This entry determines the share of I replaced by Cl at which the band gap of ZnTl2I4 (P2_1) reaches 4.5 eV, within 0.1 eV, using PBE0 calculations in VASP 6.6.1. Structural relaxation preceded these calculations and was done with PBE. Runs exist for 0, 25, 50, 75 and 100 % only.

Starting at 50 % yields 5.0 eV. Too high, and with only one point the trend is unknown. A run at 75 % gives 5.2 eV. The direction was wrong. At 0 %, on the other side, the result is 4.5 eV. Here the result is close enough to 4.5 eV to fall within the tolerance, which ends the search.